# Crystals that contain caesium: search for a given band gap

Goal: find among 15 crystals that contain caesium a crystal whose band gap is 1.4 eV, within 0.2 eV. Each candidate was calculated separately with HSE06 in VASP. Structure relaxation had been done in advance, with r2SCAN.

The table below gives the known mean atomic mass of each candidate.

| candidate | structure | mean atomic mass (u) |
|---|---|---|
| CsRbAgSbCl6 | F-43m | 66.1 |
| CsBiTe2 | R-3m | 149.3 |
| Cs8TeSeS2 | C2/m | 111.2 |
| CsNiCl3 | P6_3/mmc | 59.6 |
| Cs2AgBiBr6 | Fm-3m | 106.2 |
| Cs2LiYCl6 | Fm-3m | 57.4 |
| CsPbBr3 | Pnma | 116.0 |
| CsLi2Cl3 | Cmcm | 42.2 |
| CsSnICl2 | P4/mmm | 89.9 |
| Cs5Sr2Bi3 | I4/mmm | 146.7 |
| Cs2TeCl6 | Fm-3m | 67.3 |
| CsLaTi2O6 | P4/mmm | 46.4 |
| Cs2LiScCl6 | R-3m | 53.0 |
| Cs2PtH3F3 | Fmm2 | 57.9 |
| Cs3AuGe4 | Pmmn | 110.8 |

Among crystals that contain caesium, a higher mean atomic mass had mostly gone with a smaller band gap in earlier results, and we chose candidates accordingly. A first calculation for CsLi2Cl3 gave 6.9 eV. This was too high, so a crystal with a higher mean atomic mass came next: CsBiTe2, whose mean atomic mass is 149.3 u. It gave 1.5 eV. This crystal met 1.4 eV, which ended the search after two runs.